**Finding the strain along [010] under uniaxial stress that gives Zr3HfO8 (C2/m) a target band gap**

We want to find the strain along [010] under uniaxial stress at which Zr3HfO8 (C2/m) has a band gap of 3.574 eV, to within 0.009 eV, using PBEsol in VASP. The settings open to us are -4.5, -3, -1.5 and 0 %, and no runs are possible in between.

The first run, at 0 %, gives 3.607 eV.

Since the extreme setting we began with gave a value that was too high, the search could only proceed in one direction. Running -3 % next gave 3.513 eV.

The linear estimate from the last two runs is about -1.1 %. The closest setting we can use is -1.5 %, which yields 3.574 eV.

That is close enough to the target of 3.574 eV, and no further runs are needed.